Among 12 crystals that contain calcium, the aim is to find one with a volume per atom of 27.28 Å³, within 0.80 Å³. The volume per atom is calculated with PET-MAD-S 1.6+D3(BJ) in UPET, one candidate at a time. For each candidate the mean atomic mass is known in advance, as listed below.

| candidate | mean atomic mass (u) |
|---|---|
| CaCdI4 (P2/m) | 110 |
| CaH2 (Pnma) | 14 |
| CaAg2H2Cl2 (P4/mmm) | 47 |
| Ca2Ge (Pnma) | 51 |
| CsCaCl3 (cubic perovskite) | 56 |
| Cs2CaH2Cl2 (P4/mmm) | 54 |
| CaPb3I8 (P-3m1) | 140 |
| CaI2 (CdI2 type) | 98 |
| Cs5Ca2As3 (I4/mmm) | 97 |
| Cs3Rb2Ca2As3 (Imm2) | 87 |
| SrCaSbI (P4/mmm) | 94 |
| SrCaI2F2 (R-3m) | 70 |

The choice among candidates rests on a trend seen earlier for crystals that contain calcium. There, a larger volume per atom mostly accompanies a higher mean atomic mass.

For the first candidate, Cs2CaH2Cl2, the volume per atom is 32.50 Å³. The target lies below this value. The next crystal should have a lower mean atomic mass, and CaAg2H2Cl2, at 47 u, is chosen. Its result is 20.97 Å³. Too low a value calls for a higher mean atomic mass. The candidate Ca2Ge, with 51 u, is calculated next and gives 27.05 Å³. It meets the target of 27.28 Å³ within the tolerance. The search ends after three runs.